Target: lattice parameter a of 6.129 Å, tolerance 0.050 Å. Candidates: 10 crystals of space group P222. Method: PBE. Program: VASP 6.6.1. Calculations are made one candidate at a time. Known values of mean atomic mass for all candidates:

| candidate | mean atomic mass (u) |
|---|---|
| Mg2Cd3Hg3Te8 | 126 |
| ZrHfSn2O8 | 53 |
| LiCuHgI4 | 111 |
| Mg2Cd3Hg3Se8 | 101 |
| ScInCdSe4 | 84 |
| CuAgHgI4 | 126 |
| AlGa2InP4 | 51 |
| CdHgSeS | 106 |
| ZrHfNbGeO8 | 47 |
| Mg2Cd3Hg3S8 | 78 |

Earlier results for crystals of space group P222 show that those with a higher mean atomic mass mostly have a larger lattice parameter a. This guides the choice of candidates.

Starting with ZrHfNbGeO8, the calculation yields a lattice parameter a of 4.977 Å.

The value is too low. CdHgSeS, with its higher mean atomic mass of 106 u, is calculated next and yields 6.092 Å.

The result agrees with the target of 6.129 Å within the tolerance. This crystal is therefore the one sought, found after two runs.